Which of 11 crystals of the CdI2 type has a density of states near the Fermi level of 1.428 states/eV per atom, within 0.020 states/eV per atom? The density of states near the Fermi level is calculated with PBEsol in VASP 6.6.1, one candidate at a time. The following table lists the volume per atom of each candidate, taken from earlier calculations.

| candidate | volume per atom (Å³) |
|---|---|
| LiSi2 | 17.819 |
| ZnAl2 | 15.616 |
| In2F | 20.036 |
| Nb2Si | 17.209 |
| MgSi2 | 19.008 |
| Co2Ru | 11.480 |
| Al2Mo | 14.864 |
| Ti2C | 12.949 |
| LiCu2 | 11.823 |
| LiAg2 | 15.937 |
| LiAu2 | 15.710 |

Since earlier results for crystals of the CdI2 type show that those with a larger volume per atom mostly have a lower density of states near the Fermi level, the volume per atom of each candidate offered a guide to where its density of states near the Fermi level would lie. The first candidate is MgSi2, and its density of states near the Fermi level comes out as 0.198 states/eV per atom. The result is too low. Turning to a smaller volume per atom, the next candidate is Co2Ru (11.480 Å³), which gives 1.424 states/eV per atom. The crystal therefore meets the condition, and no further candidates need to be checked.